### Locating the wanted shear modulus among crystals that contain aluminium

Which of 11 crystals that contain aluminium has a shear modulus of 114.76 GPa, within 4.00 GPa? Candidates are calculated one at a time with PET-MAD-S 1.6 in UPET. Each candidate's formation energy, as obtained in earlier calculations, is given here.

| candidate | structure | formation energy (eV/atom) |
|---|---|---|
| Al3Ga4P7 | R3m | −0.615 |
| AlP | NiAs type | −0.436 |
| AlN | rock salt | −1.490 |
| LiAl2AgTe4 | I-4 | −0.667 |
| Al4Rh3Ru | Im-3m | −1.093 |
| LiAlAg2 | Pm-3m | −0.169 |
| Al2InAsP4 | P3m1 | −0.297 |
| Al2InB3N6 | P31m | −0.720 |
| V2Al | I4/mmm | −0.202 |
| AlSnS2F | P4/mmm | −1.477 |
| AlCuAg2 | I-4m2 | −0.006 |

For crystals that contain aluminium, the shear modulus is mostly lower where the formation energy is higher, according to earlier results. The next candidate is chosen on this basis. The first candidate is LiAl2AgTe4, with a shear modulus of 16.23 GPa. To raise the result, AlN is tried, with a lower formation energy of −1.490 eV/atom. It gives 202.02 GPa. The linear estimate from the last two results is a formation energy of about −1.103 eV/atom. The closest candidate left is Al4Rh3Ru, at −1.093 eV/atom, which gives 115.16 GPa. This crystal is the match, found after three runs.